Among 11 crystals of space group C2/m that contain oxygen, a crystal with a maximum zone-centre phonon frequency without LO shift of 906 cm⁻¹, within 5 cm⁻¹, is sought. Each maximum zone-centre phonon frequency without LO shift comes from a PBEsol calculation in the unnamed code, done one candidate after another. From earlier calculations, the mean nearest-neighbour distance is known for every candidate:

```
candidate	mean nearest-neighbour distance (Å)
NbGaO4	1.88
AlGa2Au3O6	1.98
Mg2Nb2O7	1.89
LaMg2TaO6	2.01
TiSi3O8	1.79
Ca2Nb2O7	1.93
Al2O3	1.79
Ba2Cu2O3	1.98
Ba2Nb2O7	1.99
LuNbO4	1.96
Sr2Nb2O7	1.96
```

Among crystals of space group C2/m that contain oxygen, a larger mean nearest-neighbour distance has mostly gone with a lower maximum zone-centre phonon frequency without LO shift in earlier results. The search uses this as a guide.

Sr2Nb2O7 is the first candidate. Its maximum zone-centre phonon frequency without LO shift is 852 cm⁻¹.

Too low. Next comes Mg2Nb2O7, whose mean nearest-neighbour distance is smaller at 1.89 Å, and it gives 909 cm⁻¹.

Here the result falls within the tolerance, identifying this crystal as the one looked for.